We sought the strain along [001] under uniaxial stress at which the volume per atom of ZrTi3O8 (P-4m2) reaches 11.94 Å³, within 0.01 Å³, using PET-MAD-S 1.6 calculations in UPET 0.3.1. Only the settings -3, -1.5, 0, +1.5 and +3 % are accessible in the present set of runs.

At -1.5 %, the initial calculation yields 12.02 Å³.
At this stage the result was too high. It is known that stretching a crystal usually gives it more volume, so -3 % was chosen next, giving 11.94 Å³.
The result agrees with the target of 11.94 Å³ within the tolerance, so the search stopped here.